Here we have 11 crystals that contain bismuth, and we look for one with a band gap of 0.41 eV, within 0.10 eV. The band gap is calculated for one candidate at a time with HSE06@PBE in GPAW 26.7.0. Keep in mind that the structures were first relaxed with r2SCAN+D3(BJ), and only then were the values calculated with another method. We already have the mean atomic mass for all candidates, as listed here:

```
candidate    structure  mean atomic mass (u)
AgBiPCl            R3m                  95.8
Bi3SbTe6            Pm                 151.4
BiBrO           P4/nmm                 101.6
Bi2Sb2Te5Se         Pm                 137.8
Bi5Sb3Se12          Pm                 117.9
Bi5AsTe5Se4       P3m1                 138.2
Bi2S3             R-3m                 102.8
Bi2S2ICl        Pmn2_1                 107.4
Bi4SeS3Cl4          Pm                  96.1
Cd3Bi2S2Cl8       C2/m                  73.5
BiSeBr            Pnma                 122.6
```

To choose well, we use what earlier results show for crystals that contain bismuth, namely that a higher mean atomic mass mostly comes with a smaller band gap. For AgBiPCl, the first one we try, the band gap is 1.05 eV. Too high. So we look for a higher mean atomic mass and choose Bi2S2ICl, at 107.4 u. Its result is 2.57 eV. This time the rule of thumb did not work: the result for Bi2S2ICl moved away from the target. Other things besides the mean atomic mass matter, and the search goes on. We are above the target, which points to a higher mean atomic mass. The next candidate is Bi5AsTe5Se4, with a mean atomic mass of 138.2 u, and it gives 0.40 eV. So this is the crystal we were looking for, and the search stops here after three runs.